## Finding the strain along [0001] under uniaxial stress that gives SiC (wurtzite) a chosen minimum direct gap

For SiC (wurtzite), we look for the strain along [0001] under uniaxial stress that gives a minimum direct gap of 3.986 eV, to within 0.020 eV. Each run is an LDA calculation in CP2K. Only the settings -2.4, -1.2, 0, +1.2 and +2.4 % are open to calculation, and no values in between can be tried.

We begin at +1.2 % and obtain 4.073 eV. This is too high, and a single run does not tell us which way to go. A second run at −1.2 % gives 3.895 eV.

Drawing a straight line through the last two results, we expect the target at roughly 0.0 %. We run at 0 %, the closest available setting, and obtain 3.986 eV. This meets the tolerance, and no further runs are needed.

For reference, every run from the steps above is collected in the following table, in the order in which it was made.

| strain (%) | minimum direct gap (eV) |
|---|---|
| 1.2 | 4.073 |
| −1.2 | 3.895 |
| 0 | 3.986 |